Which of 10 crystals that contain zinc has an effective electron mass of 0.125 mₑ, within 0.004 mₑ? I worked through them one at a time with GLLB-SC calculations in GPAW. Before these calculations, the geometries had already been relaxed with PBEsol.

The table below lists the band gap of every candidate, as known from earlier calculations.

| candidate | band gap (eV) |
|---|---|
| ZnCd2HgTe4 (P-4m2) | 0.89 |
| ZnHgSnSe4 (I-4) | 1.50 |
| ZnO (rock salt) | 2.26 |
| Zn6SeS5 (P3m1) | 2.92 |
| MgZnHgTe3 (C222_1) | 1.73 |
| MgZnCd2Te3S (P1) | 2.21 |
| ZnCdSi2S6 (R3) | 2.81 |
| MgZnCd2S4 (P3m1) | 2.96 |
| Zn2HgS3 (I-4m2) | 2.02 |
| Zn5TeSe2S2 (Imm2) | 1.74 |

Earlier results for crystals that contain zinc suggest that the effective electron mass is mostly larger when the band gap is larger. That guided my choice.

1. I started with Zn6SeS5, which gives 0.193 mₑ.
2. With the value too high, the next candidate is ZnCdSi2S6, with a smaller band gap (2.81 eV). It yields 0.643 mₑ.
3. That result for ZnCdSi2S6 goes against the trend, so the band gap alone doesn't decide it. I continued from this point. With the value too high, the next candidate is ZnCd2HgTe4, with a smaller band gap (0.89 eV). It yields 0.058 mₑ.
4. To bring the value up, MgZnHgTe3 is chosen for its larger band gap (1.73 eV). Result: 0.122 mₑ.

That matches 0.125 mₑ, so this is the crystal I was after, found in four runs.